**Adjusting the mean nearest-neighbour distance of V4CN3 (P3m1) by varying the pressure**

The task is to find the pressure at which V4CN3 (P3m1) has a mean nearest-neighbour distance of 1.895 Å, allowing a deviation of 0.001 Å. To do so, we perform calculations with optB88-vdW in SIESTA. The calculations can be carried out only at the following settings: 0, 1.5, 3 and 4.5 GPa.

To begin with, we try 1.5 GPa, and the result is 1.892 Å. The current value is too low. From physics we expect the following: pressure usually brings the atoms closer together. Following this, we continue with 0 GPa and obtain 1.895 Å. This is within the tolerance of the target, so the search ends here after two runs.